## Which biaxial strain in the (010) plane gives ZrWBi2O8 (C2) the right minimum direct gap

At which biaxial strain in the (010) plane does ZrWBi2O8 (C2) reach a minimum direct gap of 2.272 eV, within 0.010 eV? We answer that by running PBE calculations in CP2K 2026.2. For the structures, we started from ones relaxed with PBEsol. The runs are limited to -2.4, -1.2, 0, +1.2 and +2.4 %, with nothing in between.

Our first run is at 0 %, and it comes out at 2.166 eV. That's too low, and from one run we can't tell which way to go, so we try +1.2 %. It gives 2.218 eV. From a straight line through the last two runs, the target should be around +2.4 %. We run at +2.4 %, the nearest available setting, and get 2.273 eV. This result meets the target within the tolerance, and with three runs made, we're finished.